### Locating a target reflectance at 589 nm among crystals of three elements

Suppose we need a crystal with a reflectance at 589 nm of 24.6 %, within 0.9 %, from a set of 10 crystals of three elements. Calculations with PBEsol in GPAW are done for one candidate after another. The following table gives the minimum direct gap of the candidates, as found in earlier calculations.

| candidate | structure | minimum direct gap (eV) |
|---|---|---|
| Si2PN3 | P2_1 | 2.3 |
| MgSiO3 | Cmcm | 4.9 |
| AlCuSe2 | P6_3/mmc | 1.1 |
| KHS | Pmc2_1 | 3.0 |
| ZnSiO3 | R3c | 3.7 |
| HfGeO3 | cubic perovskite | 1.8 |
| AlAgO2 | R-3m | 2.8 |
| GeSiO3 | cubic perovskite | 2.4 |
| LuYO3 | Pnma | 4.2 |
| TiGeO3 | cubic perovskite | 2.1 |

Since earlier results for crystals of three elements show that a larger minimum direct gap mostly goes with a lower reflectance at 589 nm, this trend serves as a guide in the search. The search opens with AlAgO2, whose reflectance at 589 nm is 21.4 %. That falls short, so a crystal with a smaller minimum direct gap is next. For GeSiO3, with a minimum direct gap of 2.4 eV, we find 23.6 %. A straight line through the last two results puts the target at a minimum direct gap of about 2.2 eV. Of the remaining candidates, Si2PN3 comes nearest with 2.3 eV, and it gives 27.7 %. A search of this kind can end without a result, and this one did. The rule that steered the search, together with the values already obtained, places the wanted minimum direct gap between 2.3 eV and 2.4 eV. None of the remaining candidates lies in that interval, and the closest result, 23.6 %, belonged to GeSiO3.